Calculations with PET-OMAD-S in UPET were run one candidate at a time to find which of 11 crystals that contain cadmium gives a Debye temperature of 243 K within 7 K. From earlier calculations, the volume per atom was available for every candidate:

\begin{tabular}{lr}
\hline
candidate & volume per atom (Å³) \\
\hline
ZnCdSeS (R3m) & 23.519 \\
CdAg2SnTe3S (Cc) & 30.329 \\
Li3MgCd4 (P-4m2) & 18.392 \\
Cd3Pt3Sn2 (Pm) & 18.951 \\
Cd5Se4S (R3m) & 27.434 \\
CaCd3F8 (Pm-3m) & 13.115 \\
Cd2TeS (P-4m2) & 29.201 \\
CdIr4 (R-3m) & 14.802 \\
Cd4AgAu3Sb4 (P-43m) & 23.459 \\
Ba3CdF8 (Pm-3m) & 17.671 \\
CdHgTeS (Pmm2) & 29.493 \\
\hline
\end{tabular}

Previous results for crystals that contain cadmium had shown that a larger volume per atom was mostly accompanied by a lower Debye temperature, and the next pick was based on this.

1. The search started with CdIr4, which gave 350 K.
2. Since the value exceeded the target, ZnCdSeS was chosen for its larger volume per atom of 23.519 Å³. The result was 243 K.

This crystal fulfilled the target, 243 K, and the search ended after two runs.